## A screen of crystals of space group C2/m that contain oxygen by Debye temperature

Among 14 crystals of space group C2/m that contain oxygen, the question is which has a Debye temperature of 570.9 K, within 10.0 K. To answer it, candidates are calculated in turn with MACE-MPA-0 in MACE. For all candidates the mean atomic mass is known beforehand. The table below gives it.

| candidate | mean atomic mass (u) |
|---|---|
| BaCa3O4 | 40.2 |
| Mg4HfSiO8 | 30.8 |
| GdAlO3 | 46.4 |
| ZrHf2TiO2 | 88.0 |
| Sr2ZrSnO6 | 48.1 |
| NbAlO4 | 30.6 |
| KHf2TiO6 | 54.0 |
| GaIn2Cu3O6 | 48.8 |
| Y2ScAg3O6 | 53.5 |
| LuYO3 | 62.4 |
| ScGaO3 | 32.5 |
| Sr2HfTaO6 | 63.1 |
| Ga4SnO8 | 40.4 |
| InCu7O4 | 52.0 |

Earlier data on crystals of space group C2/m that contain oxygen show a tendency that helps here. Those with a higher mean atomic mass mostly have a lower Debye temperature, and the next candidate is chosen accordingly.

1. We begin with Sr2ZrSnO6. Its Debye temperature comes out as 500.7 K.
2. Because this is too low, we try BaCa3O4, which has a lower mean atomic mass (40.2 u), and obtain 462.9 K.
3. With BaCa3O4 the value moved away from the target. The mean atomic mass is a useful guide but not a complete one, so we continue. Since the result lies below the target, we turn to a crystal with a lower mean atomic mass. This is NbAlO4, at 30.6 u, and it gives 600.0 K.
4. A straight line through the last two results puts the target at a mean atomic mass of about 32.6 u. Of the candidates left, ScGaO3 comes nearest (32.5 u), and it gives 565.7 K.

This crystal is the one that was looked for, so the search ends here.